For GaAlP2 (P-4m2), the goal is a lattice parameter c of 5.62 Å within 0.01 Å, and PBE calculations in the unnamed plane-wave code are used to find the share of P replaced by As that achieves it. Because the runs could be performed only at 0, 25, 50, 75 and 100 %, the search for the wanted value is restricted to these settings.

The search opens with a run at 0 %, which gives 5.50 Å.

With the first run at a limit of the range and its value too low, the search could move in one direction only. It turned next to 50 %, and the result was 5.61 Å.

The result falls within the tolerance, which ends the search after two runs.